# Dependence of the formation energy of Ni2P (P-62m) on the share of P replaced by As and search for a target value

The aim is to identify the share of P replaced by As for which the formation energy of Ni2P (P-62m) equals -0.49 eV/atom to within 0.01 eV/atom. This is addressed by calculations with VASP at the PW91 level. Runs can be carried out at 0, 33.3, 66.7 and 100 % and at no other settings.

The initial run is performed at 66.7 % and gives -0.31 eV/atom. As the value is too high and one run gives no indication of the direction to take, the calculation is repeated at 100 %, yielding -0.23 eV/atom. The last change moved the result away from the target. The setting is therefore changed in the opposite direction, to 0 %, which gives -0.49 eV/atom. This is within the tolerance of the target, -0.49 eV/atom, and the search was ended after three runs.